## Which of the crystals of three elements has the maximum zone-centre phonon frequency without LO shift we want

The goal is to find, among 13 crystals of three elements, one with a maximum zone-centre phonon frequency without LO shift of 545.8 cm⁻¹ to within 30.0 cm⁻¹. We compute the maximum zone-centre phonon frequency without LO shift candidate by candidate, using PBE in VASP 6.6.1. Here is the volume per atom for every candidate, taken from earlier calculations:

```
candidate     structure  volume per atom (Å³)
VMoC2            P4/mmm                  9.77
Ca2OsH6           Fm-3m                 10.54
SiSn3O8            Cmmm                 11.36
LiAuS              Fddd                 19.41
ZrPtP2           P4/nmm                 16.26
AlCu2Pt            P2/m                 13.56
WSnO5              I4mm                 19.12
Sc5InN6            P2/m                 11.79
TaNiSi     half-Heusler                 15.17
Ti3CN2            P-3m1                  9.79
TaRuN            P4/nmm                 12.16
RuAsP            Pmn2_1                 15.91
CdHgS2              R3m                 26.55
```

Earlier results for crystals of three elements show that those with a larger volume per atom mostly have a lower maximum zone-centre phonon frequency without LO shift, so we use that to choose. The first candidate is SiSn3O8, and it gives 754.7 cm⁻¹. The result exceeds the target, and the search turns to a larger volume per atom. The choice is AlCu2Pt, at 13.56 Å³, which yields 309.7 cm⁻¹. Taking a straight line through the last two results, the target lands at a volume per atom near 12.39 Å³, so we try TaRuN, at 12.16 Å³, and get 550.6 cm⁻¹. That matches 545.8 cm⁻¹, so the search ends here after three runs.